The task is to find, among 11 films that contain cadmium, one with a surface energy of 0.509 J/m², to within 0.010 J/m². Each candidate is calculated separately with PET-OMat-S+D3(BJ) in UPET.

Earlier calculations give the mean nearest-neighbour distance for every candidate, as listed below.

| candidate | crystal structure | film | mean nearest-neighbour distance (Å) |
|---|---|---|---|
| CdHg2Te3(010) | Imm2 | 13.8 Å | 2.797 |
| ZnCd2Hg3Te3S3(010) | Cm | 6.5 Å | 2.530 |
| MgCdTe2(11-20) | P3m1 | 6.8 Å | 2.764 |
| CdHgSeS(11-20) | R3m | 8.5 Å | 2.529 |
| BaCdSbF(100) | P4/nmm | 9.3 Å | 2.722 |
| Zn3Cd2SeS4(11-20) | R3m | 6.0 Å | 2.367 |
| Mg2CdO3(110) | I4/mmm | 6.7 Å | 2.125 |
| Zn4CdSe5(100) | I-4m2 | 8.1 Å | 2.439 |
| Zn3CdS4(11-20) | P3m1 | 5.9 Å | 2.315 |
| Zn3CdSe2S2(11-20) | P3m1 | 6.0 Å | 2.372 |
| Cd2HgTe2Se(11-20) | P3m1 | 9.0 Å | 2.707 |

Earlier data on films that contain cadmium show a tendency that helps here. Those with a larger mean nearest-neighbour distance mostly have a lower surface energy, and the next candidate is chosen accordingly.

The first calculation, for ZnCd2Hg3Te3S3(010), gives a surface energy of 0.371 J/m².

Because this is too low, we try Zn3Cd2SeS4(11-20), which has a smaller mean nearest-neighbour distance (2.367 Å), and obtain 0.565 J/m².

A linear estimate from the last two results places the target near a mean nearest-neighbour distance of 2.414 Å. The closest remaining candidate is Zn4CdSe5(100), at 2.439 Å. It gives 0.508 J/m².

This is close enough to 0.509 J/m², so this crystal is the answer to the search.